Among 9 crystals that contain magnesium, one with a formation energy of -1.001 eV/atom within 0.070 eV/atom is sought. Candidates are calculated one after the other with PBE+D4 using CP2K 2026.2.

Values of the volume per atom, obtained in earlier calculations, are available for all candidates and are given below.

<table>
<tr><th>candidate</th><th>structure</th><th>volume per atom (Å³)</th></tr>
<tr><td>Rb4SrMgZn2F12</td><td>I4/mmm</td><td>16.14</td></tr>
<tr><td>MgZnO2</td><td>R3m</td><td>12.26</td></tr>
<tr><td>Mg3ZnS4</td><td>P-6m2</td><td>20.43</td></tr>
<tr><td>Mg4ZnCd3Te8</td><td>R3m</td><td>33.40</td></tr>
<tr><td>Mg3ZnO4</td><td>P-6m2</td><td>11.31</td></tr>
<tr><td>MgZn2Se3</td><td>I-4m2</td><td>24.11</td></tr>
<tr><td>Mg4AgAu3</td><td>Im-3m</td><td>17.70</td></tr>
<tr><td>MgZnSe2</td><td>R3m</td><td>24.73</td></tr>
<tr><td>MgZn2Se2S</td><td>I-4m2</td><td>22.89</td></tr>
</table>

Earlier results for crystals that contain magnesium show that those with a larger volume per atom mostly also have a higher formation energy. This tendency guides the choice of candidates here. Starting with MgZnO2, the calculated formation energy is -2.029 eV/atom. The result is below the target, which points to a crystal with a larger volume per atom. For Mg3ZnS4, with a volume per atom of 20.43 Å³, the value obtained is -1.318 eV/atom. Drawing a straight line through the two most recent results, the target corresponds to a volume per atom of roughly 24.07 Å³. Among the candidates left, MgZn2Se3, with 24.11 Å³, lies closest, and its calculation gives -0.858 eV/atom. Linear estimation from the two latest results indicates a volume per atom of about 22.97 Å³. Of those remaining, MgZn2Se2S (22.89 Å³) is the nearest, and it gives -0.915 eV/atom. The guiding rule, applied to the results gathered so far, confines the volume per atom of the wanted crystal to the range from 20.43 Å³ to 22.89 Å³. No candidate that remains untried lies in that range, and the search accordingly concludes after four runs. Of the crystals examined, MgZn2Se2S came closest, with -0.915 eV/atom.